To find which of 10 sheets that contain tellurium has an electron affinity of 3.819 eV within 0.040 eV, I calculated the candidates one by one with rev-vdW-DF2 in VASP 6.6.1.

The band gap of each candidate is known from earlier calculations and is listed below.

| candidate | form | band gap (eV) |
|---|---|---|
| WTe2 | turned 180°, Te over W | 1.02 |
| MnBi2Te4 | 2 layers | 0.48 |
| Bi2Sb2Te5Se | 3 layers | 0.25 |
| Sb6Te7Se2 | 2 layers | 0.36 |
| VTe2 | single layer | 0.00 |
| CdMoTeO6 | single layer | 3.21 |
| GeSnTeSe | 4 layers | 0.62 |
| Ge2Bi3SbTe8 | single layer | 0.93 |
| In2Te5 | 2 layers | 0.86 |
| Sc4Te5Se | 2 layers | 0.41 |

In earlier results for sheets that contain tellurium, the ones whose band gap is larger mostly have an electron affinity that is smaller. This trend, which I apply only within sheets that contain tellurium, guided the choice.

Starting with In2Te5, I obtain 4.286 eV. Since the result exceeds the target, the next candidate has a larger band gap. I took WTe2 (1.02 eV) and obtained 3.845 eV. This crystal is therefore the one I was looking for.